## Finding the pressure that gives MgSnO2 (Imma) a target density

At what pressure does the density of MgSnO2 (Imma) come to 5.21 g/cm³, within 0.04 g/cm³? To find out, we ran PET-MAD-S 1.6+D3(BJ) calculations in UPET 0.3.1 at several settings. Only the settings 0, 2, 4 and 8 GPa are available for runs, so the search is limited to these.

The first run, at 0 GPa, gives 4.44 g/cm³.

Our current value is too low. Physics points the way here: pressure raises the density. Following that, we moved to 4 GPa and obtained 4.91 g/cm³.

A straight line through the last two runs reaches the target at about 6.6 GPa. The nearest available setting is 8 GPa, and it gives 5.23 g/cm³.

The result is within the tolerance, which completes the search after three runs.